A crystal with a maximum atomic spin moment of 6.853 μB (tolerance 0.010 μB) is sought among 8 films that contain europium. Each candidate is calculated in turn, using PBEsol in the unnamed code. The mean nearest-neighbour distance of each candidate, taken from earlier calculations, is listed below.

\begin{tabular}{lrrr}
\hline
candidate & crystal structure & film & mean nearest-neighbour distance (Å) \\
\hline
EuB6(110) & Pm-3m & 5.8 Å & 1.845 \\
Ba2Sr6Eu(10-11) & – & 10 Å, Eu at the surface & 3.974 \\
EuMnCoAs2(100) & I-4m2 & 5.9 Å & 2.436 \\
Eu3Y2O5(110) & – & 9 Å, Y at the surface & 2.347 \\
EuFe2As2(101) & I4/mmm & 3.7 Å & 2.418 \\
Eu3Gd2O5(110) & – & 9 Å, Gd at the surface & 2.368 \\
EuIn2Bi2(10-10) & P-3m1 & 13.9 Å & 3.071 \\
EuO(110) & rock salt & 7.0 Å & 2.310 \\
\hline
\end{tabular}

Among films that contain europium, earlier results indicate that a larger mean nearest-neighbour distance mostly goes with a larger maximum atomic spin moment. The choice of candidates was guided by this.

The search begins with Eu3Y2O5(110), which gives 6.578 μB. Since the result is too low, EuIn2Bi2(10-10) follows, its mean nearest-neighbour distance being larger at 3.071 Å. It gives 6.852 μB. EuIn2Bi2(10-10) meets the target with 6.852 μB, after two runs.